This brief searches 10 crystals of space group Fmm2 for one whose band gap is 0.4 eV, to within 0.1 eV. Each candidate is calculated in turn with GFN1-xTB, using tblite 0.8.0. Below, the mean nearest-neighbour distance of each candidate is given as found in earlier calculations.

```
candidate,mean nearest-neighbour distance (Å)
AlB6As7,1.96
InB6N7,1.49
BP,1.86
AlB7P8,1.91
AlB4As5,2.11
B8PN7,1.49
BN,1.45
SiC3,1.67
AlB6AsN6,1.50
B8AsN7,1.50
```

Earlier results for crystals of space group Fmm2 show that those with a larger mean nearest-neighbour distance mostly have a smaller band gap. This guides the choice of candidates.

We start with AlB6As7, which gives 0.0 eV. The result lies below the target. The next candidate therefore has a smaller mean nearest-neighbour distance: BP, at 1.86 Å, which gives 0.4 eV. The result is close enough to 0.4 eV, so this crystal is the one the search was looking for.